At which biaxial strain in the (001) plane does the mean nearest-neighbour distance of Ba2TaBiO6 (Fm-3m) come to 2.2554 Å, within 0.0008 Å? The search answers this with PBE calculations in Quantum ESPRESSO. Calculations are available only at -0.8, 0, +0.8 and +1.6 %.

The first run is at 0 %. It gives 2.2501 Å. A result that is too low calls for a change of setting. The change is chosen because stretching a crystal usually moves its atoms apart. +0.8 % is taken next. It yields 2.2527 Å.

A linear estimate gives about +1.63 %. The run is made at +1.6 %, as close as the settings allow. The result is 2.2555 Å. This is within the tolerance. The search ends here.